The question is which of 10 films with (0001) faces reaches a surface energy of 3.186 J/m², within 0.070 J/m². Each candidate is calculated in turn, with PET-OMAD-S+D3(BJ) in UPET 0.3.1. The mean nearest-neighbour distance of every candidate is known from earlier calculations:

\begin{tabular}{lrrr}
\hline
candidate & crystal structure & film & mean nearest-neighbour distance (Å) \\
\hline
Ge3N4(0001) & P6\_3/m & 4.6 Å & 1.78 \\
CrSi2(0001) & P6\_422 & 10.5 Å & 2.39 \\
Y2O3(0001) & R-3c & 5.0 Å & 2.10 \\
Rh2O3(0001) & R-3c & 6.9 Å & 1.95 \\
Sn3N4(0001) & P6\_3/m & 3.5 Å & 2.01 \\
Si3N4(0001) & P6\_3/m & 7.3 Å & 1.68 \\
MgSnO3(0001) & R-3 & 18.8 Å & 2.01 \\
GeO2(0001) & P3\_121 & 5.6 Å & 1.70 \\
In2S3(0001) & R-3c & 11.7 Å & 2.55 \\
AlGaO3(0001) & R-3 & 17.7 Å & 1.86 \\
\hline
\end{tabular}

For films with (0001) faces, earlier results link mean nearest-neighbour distance and surface energy. A larger mean nearest-neighbour distance mostly comes with a lower surface energy. The choice below follows this. First candidate: GeO2(0001). Its surface energy comes out at 1.929 J/m². This is too low. The next choice is Si3N4(0001), whose mean nearest-neighbour distance is smaller, at 1.68 Å. It gives 3.214 J/m². This is the crystal we were looking for. No further candidate is needed.